### Locating the pressure at which TiNbAlRu (F-43m) attains a prescribed Fermi velocity

This section follows a search for the pressure that gives TiNbAlRu (F-43m) a Fermi velocity of 2.611 ×10⁵ m/s, within 0.009 ×10⁵ m/s, the Fermi velocity being calculated with revTPSS in VASP. It should be said that the structures were not relaxed in these calculations but had been relaxed beforehand with PBE. Only the settings 0, 2.5, 5, 7.5 and 10 GPa are open to calculation, which means that the value in question has to be located within this fixed set.

We begin at 2.5 GPa, where the calculation gives 2.532 ×10⁵ m/s. This is too low, and since a single run does not show which way to go, a second run is made at 0 GPa. It gives 2.478 ×10⁵ m/s.

Taking the last two results as lying on a straight line gives an estimate of about 6.2 GPa for the target. The closest setting available is 5 GPa, where the calculation gives 2.582 ×10⁵ m/s. On a linear estimate based on the last two runs the target lies at roughly 6.4 GPa. Of the settings available, 7.5 GPa comes closest, and there the result is 2.629 ×10⁵ m/s. No available setting gives a result within the tolerance. The target 2.611 ×10⁵ m/s falls between the results for the neighbouring settings 5 GPa and 7.5 GPa, yet both remain too far from it. Of these, 7.5 GPa comes closest, at 2.629 ×10⁵ m/s. Interpolating linearly between them, the target would be reached near 6.5 GPa.